The question here is which of 11 crystals that contain aluminium has a density of 4.03 g/cm³, within 0.10 g/cm³. We calculate the density one candidate at a time, with PBE+D3 in CP2K. To guide the choice, here is the known mean atomic mass of each candidate.

| candidate | mean atomic mass (u) |
|---|---|
| Al3GaAs2N2 (R3m) | 41.07 |
| AlH3 (Fd-3m) | 7.50 |
| AlGa2BiAs2 (I-4m2) | 87.54 |
| AlIn3SbAs3 (R3m) | 89.75 |
| AlGaIn2AsP3 (Pmm2) | 61.77 |
| SrLiAl2InP4 (P-42m) | 43.03 |
| AlInP2 (P3m1) | 50.94 |
| Al4Sb3As (Amm2) | 68.52 |
| AlInBiP (P3m1) | 95.44 |
| AlPO4 (I-4) | 20.33 |
| Al2Ga3Sb3P2 (Imm2) | 69.04 |

In earlier results for crystals that contain aluminium, the density was mostly higher where the mean atomic mass was higher. We use that to pick the next candidate.

1. Our first calculation is for AlH3, with a result of 1.10 g/cm³.
2. Since we fell short, the next choice is Al4Sb3As, with a higher mean atomic mass of 68.52 u. Its result is 4.05 g/cm³.

This crystal meets the target within the tolerance. The search took two runs in total.